The goal was to find, among 9 crystals that contain silicon, a crystal with a minimum direct gap of 1.23 eV, give or take 0.10 eV. Candidates were calculated one by one with PBE+D3(BJ) in GPAW. All crystal structures had been relaxed beforehand using LDA.

Each candidate's mean atomic mass was already available and is listed below.

| candidate | structure | mean atomic mass (u) |
|---|---|---|
| SiGeSn2N4 | Pmc2_1 | 49.3 |
| Si2N2O | Cmc2_1 | 20.0 |
| Mg2SiGeN4 | P2_1 | 25.7 |
| SiO2 | P6_422 | 20.0 |
| SiS2 | I-42d | 30.7 |
| Zn2SiGeN4 | P2_1 | 35.9 |
| SiO2 | C222_1 | 20.0 |
| SiO2 | P4_12_12 | 20.0 |
| SiO2 | P6_222 | 20.0 |

Earlier results for crystals that contain silicon showed that those with a higher mean atomic mass mostly had a smaller minimum direct gap, and this guided the choice.

The search began with Mg2SiGeN4, which gave 3.85 eV.

That was too high, so the next candidate had a higher mean atomic mass: Zn2SiGeN4, with 35.9 u. It gave 2.88 eV.

Since the value was above the target, SiGeSn2N4 was tried next, with a higher mean atomic mass of 49.3 u. The result was 1.23 eV.

With that result, the search had found its crystal after three runs.